This entry searches 12 crystals of space group R3m for a mean nearest-neighbour distance of 2.08 Å, allowing a deviation of 0.04 Å. Each candidate is calculated separately with MACE-MPA-0 in MACE.

Each candidate is listed below with its mean atomic mass, a quantity already known:

| candidate | mean atomic mass (u) |
|---|---|
| ZrGeC2 | 46.97 |
| MgHgSe2 | 95.71 |
| CsLiTa2O6 | 59.77 |
| Ge4Sn3C | 82.33 |
| Ti4Co7Si3Ge3 | 53.30 |
| ZnCoTe2 | 94.88 |
| Sn5Bi3 | 152.56 |
| Ag3Pd3Sn2 | 110.04 |
| LuYBiAs | 136.94 |
| K4ZnSeC | 44.68 |
| Zr3Ti2Pb5O15 | 65.82 |
| Ga2In2Sb3As | 101.16 |

For crystals of space group R3m, previous results indicate that the mean nearest-neighbour distance is mostly larger where the mean atomic mass is higher. The choice of the next candidate is based on this trend.

The first candidate is CsLiTa2O6, for which the mean nearest-neighbour distance comes out as 2.03 Å. Since the value is too low, Zr3Ti2Pb5O15 is calculated next, its mean atomic mass (65.82 u) being higher. The result is 2.08 Å. This value agrees with the target of 2.08 Å within the tolerance, so this crystal is the one sought.